This section looks for the share of P replaced by Sb at which the mean nearest-neighbour distance of Al3As2P (Imm2) is 2.452 Å, within 0.004 Å. All runs use PBE in VASP. Calculations can be carried out only at the following settings: 0, 25, 50, 75 and 100 %.

Starting at 0 %, the result is 2.419 Å. With the first run at the end of the available range and its result too low, all remaining candidates lie on one side. 50 % is tried next and gives 2.461 Å. Between 0 % and 50 % the target is crossed, so a run at 25 % follows, giving 2.440 Å. No setting meets the tolerance. The target of 2.452 Å lies between the results for 25 % and 50 %, which are neighbouring settings, but neither result is close enough. The closest is 50 %, with 2.461 Å. A straight line between the two results reaches the target at about 39 %.